For Bi2S3 (single layer), the strain along a shortest lattice vector under uniaxial stress that gives an electron affinity of 5.501 eV, within 0.020 eV, is sought with PBE calculations in VASP 6.6.1. Runs can be made at 0, +1.5, +3 and +6 % and at no other settings.

Run one: 0 %, with 5.361 eV. The first run used the extreme setting and gave a value that is too low, so only settings on one side remain. The next is +3 %, which gives 5.510 eV. That is close enough to 5.501 eV, within tolerance, so no further run is made. Between runs, interpolation places exactly 5.501 eV near +2.82 %.